The aim here is to find the biaxial strain in the (0001) plane at which CdCl2 (R-3m) attains a minimum direct gap of 4.24 eV, to within 0.01 eV. The minimum direct gap is computed with r2SCAN in GPAW. Structural relaxation had been carried out beforehand with r2SCAN+D3(BJ), and these structures were used without change. It should be kept in mind that the calculations were restricted to -1.5, -0.75, 0, +0.75 and +1.5 %.

A first calculation at 0 % gives a value of 4.33 eV. The value lies above the target. Since one run alone cannot show the direction, we try -0.75 % next and obtain 4.36 eV.

The last two runs, joined by a straight line, point to roughly +2.25 %. At +1.5 %, the closest setting available, the value is 4.15 eV. From a linear estimate based on the last two runs, the target should lie near +0.54 %. A run at the nearest available setting, +0.75 %, gives 4.24 eV. The value falls within the tolerance, and the search stops here, having used four runs.